## The strain along [100] under uniaxial stress at which GaIn3Bi3Sb (Pmm2) reaches the wanted mean nearest-neighbour distance

For GaIn3Bi3Sb (Pmm2), we want a mean nearest-neighbour distance of 3.070 Å (within 0.001 Å) and ask which strain along [100] under uniaxial stress gives it. Calculations with vdW-DF-C09 in SIESTA were used to find out. Our choice was restricted to the settings we could actually run, which were -1, -0.5, 0, +0.5 and +1 %.

We started at 0 % and got 3.076 Å. Since stretching a crystal usually moves its atoms apart and our value was too high, it made sense to try −1 % next. That run gave 3.070 Å. We stopped here, since this result is within the tolerance. In total the search took two runs.